### Be (hcp): matching a target density through the share of Be replaced by Zn

In this example we wanted to know at which share of Be replaced by Zn the density of Be (hcp) reached 7.373 g/cm³, within 0.100 g/cm³. We answered this with PBEsol calculations in VASP. We could only run calculations at 0, 33.3, 50, 83.3 and 100 %, so we limited the search to these settings.

We began with a run at 50 %, which gave 5.661 g/cm³. We were below the target and did not yet know the direction, so we tested 83.3 %. The result was 7.117 g/cm³. The value moved toward the target but did not reach it. We went further to 100 %, which gave 7.644 g/cm³. The search finished with no match. Between the neighbouring settings 83.3 % and 100 % the result passed through the target of 7.373 g/cm³, but neither run came within the tolerance. The closer of the two was 83.3 %, which gave 7.117 g/cm³. A straight line through both results reached the target at about 91 %.